# Search over biaxial strain in the (001) plane for a target minimum direct gap of ZrHfO4 (P-4m2)

The question addressed is at which biaxial strain in the (001) plane the minimum direct gap of ZrHfO4 (P-4m2) reaches 4.453 eV, within 0.020 eV. This is answered by PBEsol calculations in Quantum ESPRESSO 7.5. The runs are limited to -1.5, -0.75, 0, +0.75 and +1.5 %, and no other settings can be calculated.

A first run was made at 0 %, giving 4.363 eV. As the value is too low and the direction could not yet be judged, a second run was carried out at +1.5 %. A value of 4.035 eV was obtained. The linear estimate based on the last two runs is about -0.41 %. Since -0.75 % is the nearest available setting, it was chosen, giving 4.411 eV. Since the last step moved in the right direction but fell short, a run further on, at -1.5 %, was made and gave 4.460 eV. The tolerance is met, so the search is ended here. From interpolation between the runs, exactly 4.453 eV is estimated to occur at about -1.393 %.